### Looking through crystals of space group C2/m for a wanted formation energy

Using SevenNet-l3i5 in SevenNet 0.13.0, calculate the formation energy of 10 crystals of space group C2/m one by one until one comes to -3.052 eV/atom within 0.100 eV/atom.

Before starting, the mean atomic mass of each crystal is available, as follows.

| candidate | mean atomic mass (u) |
|---|---|
| ZrTi2TaN4 | 53 |
| YAl3O6 | 27 |
| TiO2 | 27 |
| V2PtP2Br2 | 74 |
| Ag3Au5Sn8 | 141 |
| Al4Co2NiCuRu4 | 63 |
| TaNb2N3 | 68 |
| Ti5WC6 | 41 |
| Ti2WMoC4 | 53 |
| Mo2As3 | 83 |

Past results for crystals of space group C2/m: where the mean atomic mass is higher, the formation energy is mostly higher too. Choosing candidates on that basis.

First candidate: V2PtP2Br2, formation energy -0.624 eV/atom. Going to a lower mean atomic mass because the value is too high: YAl3O6, mean atomic mass 27 u, result -3.054 eV/atom. This is the crystal sought (target -3.052 eV/atom). Search stopped after two runs.